The question is which of 13 crystals that contain tungsten has a density of 6.731 g/cm³, within 0.090 g/cm³. I calculate the density for one candidate at a time with r2SCAN+D3(BJ) in VASP. The candidates and their known mean atomic masses:

```
candidate     structure  mean atomic mass (u)
NbW3Se3S5          P3m1                    87
Nb2W2Se7S          P3m1                    95
TiNbReWS8          Pmm2                    64
WMoSe4             Pmmn                    99
W3MoTe2Se6           Pm                   115
PtWS4             P-6m2                    85
W2SeS3               Cm                    90
TiWTe2Se2          P3m1                   107
Ti2WS6            P-6m2                    52
Nb2W2TeSe4S3         Cm                    91
TaNbW2S8           Pmm2                    75
TiW3SeS7           P3m1                    75
ZrTaW2Se5S3          Pm                    94
```

In earlier results for crystals that contain tungsten, the ones with a higher mean atomic mass have mostly shown a higher density. This guides which candidate I try next.

The first candidate is WMoSe4, which gives 8.037 g/cm³. With the result above the target, I go to a lower mean atomic mass and calculate TaNbW2S8 (75 u). It gives 6.659 g/cm³. That matches the target of 6.731 g/cm³ within the tolerance, and I stop after two runs.